**Strain along [110] under uniaxial stress as a means to set the volume per atom of Si2GeC (P-4m2)**

The aim here is to find the strain along [110] under uniaxial stress that gives Si2GeC (P-4m2) a volume per atom of 15.11 Å³, within 0.01 Å³. All runs use r2SCAN, in VASP. Runs are available only at -1, 0, +1 and +2 %.

A first run is made at +1 %. The result is 15.15 Å³.
The next run uses 0 % and gives 15.08 Å³. This choice follows from the last result, which was too high, and from the fact that stretching a crystal usually gives it more volume.
The best available setting is 0 %, with 15.08 Å³. It is not within the tolerance of the target, 15.11 Å³. The target falls between the results of the neighbouring settings 0 % and +1 %. Interpolating linearly between them gives about +0.4 %.